## Finding a target ionisation energy among films that contain zinc

Which of 11 films that contain zinc has an ionisation energy of 5.70 eV, within 0.04 eV? The ionisation energy is calculated for one candidate at a time, with RPBE in GPAW 26.7.0. Before the present calculations, all structures were relaxed with PBEsol.

Values of the band gap from earlier calculations are available for all candidates and are listed below.

```
candidate        crystal structure    film  band gap (eV)
ZnCdTe2(11-20)                 R3m   6.6 Å            1.8
Zn4CdSe4S(100)                Imm2   6.0 Å            2.1
Zn6TeSe3S2(100)                 C2  11.9 Å            1.9
ZnTe(110)              zinc blende  12.9 Å            1.9
ZnCl2(100)                  Pna2_1  12.8 Å            3.3
Zn3Te2Se(11-20)               P3m1   8.4 Å            1.9
MgZnSe2(11-20)                 R3m   6.1 Å            2.4
ZnCd2Te3(110)               Cmc2_1  13.2 Å            1.7
K4ZnAs2(11-20)                R-3m  14.2 Å            0.5
CdZnS2(11-20)                 P3m1   5.9 Å            2.4
ZnHgS2(11-20)                 P3m1   7.9 Å            1.7
```

For films that contain zinc, earlier results indicate that a larger band gap mostly goes with a higher ionisation energy, and the choice of candidates is guided by this.

For K4ZnAs2(11-20), taken first, the result is 2.78 eV.

The result falls short of the target. The next candidate therefore has a larger band gap: MgZnSe2(11-20) (2.4 eV), which gives 5.72 eV.

This agrees with the target of 5.70 eV within the tolerance, which identifies the crystal sought after two runs.